The volume per atom at which Be (bcc) attains a given pressure

Calculations with BLYP in VASP 6.6.1 serve to find the volume per atom at which the pressure of Be (bcc) equals -5.0 GPa within 1.0 GPa. No settings other than 6.895, 7.521, 7.835, 7.871, 8.148, 8.461 and 8.775 Å³ were accessible to the calculations.

At 7.835 Å³, the first run yields 0.0 GPa. The result is too high, and because a smaller volume means a higher pressure, the search moves to 8.461 Å³, where the value is -8.1 GPa. Drawn through the last two runs, a straight line meets the target at about 8.221 Å³. The next run is at 8.148 Å³, the nearest setting, and gives -4.4 GPa. This lies within the tolerance, and the search ends after three runs.